Calculations with LDA in SIESTA 5.4.2 are used to locate the biaxial strain in the (0001) plane at which the maximum atomic spin moment of VMoS4 (P-6m2) equals 0.650 μB to within 0.010 μB. All calculations used structures relaxed beforehand with rev-vdW-DF2. Runs are available only at 0, +1, +2 and +3 %.

We begin at 0 % and obtain 0.451 μB. With the first run at an end of the range and its result too low, the remaining candidates lie on one side. +2 % is run next and gives 0.684 μB. The target lies between the results at 0 % and +2 %, so the next run is at +1 %, which gives 0.614 μB. No setting meets the target. The neighbours +1 % and +2 % bracket 0.650 μB without either falling within the tolerance. +2 % comes closest, at 0.684 μB, and linear interpolation places the target near +1.5 %.